The bulk modulus we want: a search through crystals of space group Pm-3m

Among 11 crystals of space group Pm-3m, I look for one with a bulk modulus of 95.64 GPa, within 7.00 GPa, calculating one candidate at a time with PBE in the unnamed plane-wave code.

The table below lists the volume per atom of each candidate from earlier calculations.

```
candidate  volume per atom (Å³)
Eu3CdO4                    16.0
TaNb3C4                    11.3
Lu3InS4                    20.9
La4Bi3Sb                   36.4
Ni3HgC                     11.7
MgZn3Se4                   19.8
GaFe3C                     10.6
Lu4SeS3                    20.3
Ba3EuO4                    20.5
Y4Bi3Sb                    31.2
Sn4TeSe3                   29.1
```

Earlier results for crystals of space group Pm-3m show that those with a larger volume per atom mostly have a lower bulk modulus, and I use that to guide the choice.

I start with Sn4TeSe3, which gives 47.63 GPa. The value is too low. Next is Lu3InS4, with a smaller volume per atom of 20.9 Å³, and it gives 81.38 GPa. Going by a straight line through the last two results, the target lies near a volume per atom of 17.4 Å³. The closest remaining candidate is Eu3CdO4, at 16.0 Å³, which gives 95.00 GPa. That is within the tolerance, so this is the crystal the search was for.